Crystals that contain carbon with a given shortest interatomic distance

This entry searches 14 crystals that contain carbon for a shortest interatomic distance of 2.357 Å within 0.040 Å. Each candidate is calculated in turn with PBE in the unnamed code.

The candidates and their mean atomic masses, known in advance:

| candidate | mean atomic mass (u) |
|---|---|
| Be2C (Fm-3m) | 10.01 |
| SnC (rock salt) | 65.36 |
| SiC (wurtzite) | 20.05 |
| CaC6 (R-3m) | 16.02 |
| ZrC (rock salt) | 51.62 |
| TiC (rock salt) | 29.94 |
| SiC (zinc blende) | 20.05 |
| SiC (Pnma) | 20.05 |
| K2PtC2 (P-3m1) | 59.46 |
| AlCr2C (P6_3/mmc) | 35.75 |
| Ba3PtC (Pm-3m) | 123.82 |
| SiC (P6_3mc) | 20.05 |
| Na2CO3 (P6_3/mmc) | 17.66 |
| HfC (rock salt) | 95.25 |

Among crystals that contain carbon, a higher mean atomic mass has mostly gone with a larger shortest interatomic distance in earlier results. The choice of the next candidate relies on this, within crystals that contain carbon only.

SiC (Pnma) comes first and gives 1.840 Å. This is too low, so a crystal with a higher mean atomic mass is next: K2PtC2, with 59.46 u. It gives 1.275 Å. K2PtC2 goes against the expected trend and lands further from the target. The mean atomic mass alone does not decide, and the search goes on. The next candidate, HfC, has a higher mean atomic mass of 95.25 u and gives 2.326 Å. This crystal is the one that was looked for. No further candidates are checked.